For CO2 (P3_221) I look for the pressure at which the density comes to 3.452 g/cm³, within 0.010 g/cm³, using SevenNet-l3i5+D3(BJ) calculations in SevenNet. For this question I work with the settings 0, 2.5, 5, 7.5 and 10 GPa only, because those are the ones at which a run can be done.

At 0 GPa I obtain 3.237 g/cm³. Since the value is too low and pressure raises the density, I shift to 5 GPa. The result there is 3.343 g/cm³. The linear estimate from the last two runs is about 10.1 GPa. The nearest setting I can use is 10 GPa, and there I obtain 3.451 g/cm³. That is within the tolerance, so I stop here.